For ScNbAs2 (P-6m2), we look for the pressure that brings the density to 6.58 g/cm³, within 0.03 g/cm³. Each setting is calculated with SevenNet-0+D3(BJ), using SevenNet. The calculations are limited to 0, 2.5, 5, 7.5 and 10 GPa, and no other settings are possible.

At 10 GPa the result is 7.05 g/cm³. So far the result is too high. From physics we know that pressure raises the density. Following that, the next run is at 5 GPa, which gives 6.72 g/cm³. The linear estimate from the last two runs is about 2.9 GPa. The nearest setting that can be used is 2.5 GPa. It gives 6.57 g/cm³. The result falls within the tolerance. No further runs are needed.